Among 13 crystals that contain indium, one with a band gap of 1.60 eV, within 0.09 eV, is sought. The band gap is calculated for one candidate at a time at the LDA level with Quantum ESPRESSO. All calculations were carried out on structures previously relaxed with PBEsol.

Known values of the mean atomic mass are given for all candidates in the following table.

| candidate | mean atomic mass (u) |
|---|---|
| RbBaInP2 (P-4m2) | 79.91 |
| Al2InBN4 (Cm) | 29.45 |
| GaInO3 (C2/m) | 46.51 |
| Al2GaInO6 (Cm) | 33.45 |
| Al2Ga3InN6 (P3m1) | 38.50 |
| AlIn3Sb2N2 (Pmm2) | 80.37 |
| In8AgAuPd2 (P422) | 119.69 |
| Ga2InN3 (P3m1) | 49.38 |
| AlGa2InP4 (Amm2) | 50.64 |
| AlIn3P4 (R3m) | 61.92 |
| Ga2InAs3 (P3m1) | 79.84 |
| GaInN2 (Cm) | 53.14 |
| YAl4InN6 (Cm) | 32.97 |

The choice of candidates is guided by earlier results for crystals that contain indium, in which those with a higher mean atomic mass mostly show a smaller band gap.

1. A value of 0.00 eV is obtained for In8AgAuPd2, the first candidate.
2. The value falls short of the target, so a candidate with a lower mean atomic mass is chosen. For RbBaInP2 (79.91 u), 0.00 eV is obtained.
3. The result lies below the target, and the next candidate is therefore Al2GaInO6, whose mean atomic mass is lower at 33.45 u. A value of 2.66 eV is obtained.
4. Taking a straight line through the preceding two results, a mean atomic mass near 51.96 u is predicted. Among the remaining crystals, GaInN2 (53.14 u) is nearest and yields 0.61 eV.
5. From a straight line through the two most recent results, a mean atomic mass of about 43.63 u is expected to meet the target. GaInO3 (46.51 u) comes closest among those left and gives 1.59 eV.

This result is within the tolerance, so this crystal was identified as the one sought.